Identifying one of the crystals of two elements with a specified density

The task is to find which of 10 crystals of two elements has a density of 6.754 g/cm³, within 0.400 g/cm³. The density is calculated for one candidate at a time with WC in SIESTA. For all candidates, the mean atomic mass is available in advance. The values are as follows.

```
candidate,mean atomic mass (u)
AlSb (wurtzite),74
Ga2O3 (Cmcm),37
CdO (wurtzite),64
CoRu3 (Imm2),91
HfAu2 (I4/mmm),191
LiAu3 (Cu3Au type),149
TiPt (CsCl type),121
Ga2Pt (antifluorite),112
HgS (wurtzite),116
MgAu (CsCl type),111
```

The choice is guided by a trend seen in earlier results for crystals of two elements: where the mean atomic mass is higher, the density is mostly higher as well.

The search began with CoRu3. Its density came out as 11.814 g/cm³. Too high. Following the rule of thumb, Ga2O3 was chosen next for its lower mean atomic mass of 37 u, and it gave 6.638 g/cm³. The result matches the target of 6.754 g/cm³, so this is the crystal that was looked for. The search took two runs.